Goal: find one of 9 crystals that contain sodium with an effective hole mass of 1.918 mₑ, within 0.060 mₑ. Candidates are calculated one by one with PBEsol in VASP 6.6.1.

Earlier calculations provide the band gap for all candidates, as listed here.

| candidate | structure | band gap (eV) |
|---|---|---|
| BaNa3Sr2P3 | Amm2 | 1.153 |
| BaNaF3 | cubic perovskite | 6.091 |
| Na3ZnCl5 | I4/mcm | 3.580 |
| Na4SnO3 | Cc | 1.828 |
| NaAgCl2 | Amm2 | 1.539 |
| Na3LuY2S6 | C2/m | 2.118 |
| Na2ZnSe2 | Ibam | 1.833 |
| Na3CaYS4 | P-43m | 2.977 |
| NaTa2AgO6 | R3 | 1.903 |

For crystals that contain sodium, earlier results link the two properties. Those with a larger band gap mostly have a larger effective hole mass. The next candidate is chosen on this basis.

First candidate: NaTa2AgO6. Result: 1.995 mₑ. Too high. We pick a candidate with a smaller band gap, Na4SnO3 (1.828 eV). The result is 1.891 mₑ. The search is complete. This is the crystal it was looking for.